Share of Si replaced by Pb as a handle on the volume per atom of SiSn (Cm)

The task is to find the share of Si replaced by Pb that brings the volume per atom of SiSn (Cm) to 34.89 Å³, within 0.60 Å³, using PBEsol in VASP. Our options for the calculation are 0, 25, 50, 75 and 100 %. Any answer has to be one of these.

We start at 25 % and get 29.44 Å³.

That's too low, and from one run we can't tell which way to move, so the next run is at 50 %. It gives 32.07 Å³.

A linear estimate from the last two runs points to about 77 %. Taking the nearest available setting, 75 %, we get 35.04 Å³.

Close enough to 34.89 Å³, and the search ends after three runs.